The question for this entry: at which share of Fe replaced by Co does the volume per atom of Fe3NiB2 (Fmm2) reach 8.597 Å³, within 0.010 Å³? We answer it with PBEsol calculations in VASP. Only 0, 33.3, 66.7 and 100 % are available as settings for a run.

Our first setting is 0 %. It gives 8.661 Å³.

The first run sat at one end of the available range and came out too high, so only settings on one side remain. The next run uses 66.7 % and gives 8.483 Å³.

Fitting a straight line to the last two runs gives an estimate of about 24 %. We take 33.3 %, as close as we can get, and obtain 8.594 Å³.

That is close enough to 8.597 Å³ to count, so the search ends after three runs.